A crystal with a density of 5.6 g/cm³, within 0.1 g/cm³, was searched for among 10 crystals that contain oxygen. To this end, the density was computed with VASP, using r2SCAN, for one candidate at a time. The mean atomic mass of each candidate, which is already known, is listed in the following table.

| candidate | mean atomic mass (u) |
|---|---|
| HfWO5 (C2) | 63.19 |
| ScVO4 (I4_1/amd) | 26.65 |
| Sc2SeO2 (I4/mmm) | 40.18 |
| ZrTiO4 (Pmmm) | 33.85 |
| Ba2TiPbO6 (P4mm) | 62.57 |
| MgHfTiO5 (Amm2) | 41.33 |
| Mg2CuGeO4 (Cm) | 31.10 |
| ZnO (R3m) | 40.69 |
| CaAl2SnO6 (R32) | 30.87 |
| Sr2VAlO6 (Fm-3m) | 34.92 |

Earlier results for crystals that contain oxygen show that those with a higher mean atomic mass mostly have a higher density. This trend was used to guide the choice of candidates. A value of 7.1 g/cm³ was obtained for the first candidate, Ba2TiPbO6. As the value was too high, MgHfTiO5 was taken next because of its lower mean atomic mass of 41.33 u. A value of 5.6 g/cm³ was obtained. Since this result lies within the tolerance, the search was concluded with this crystal.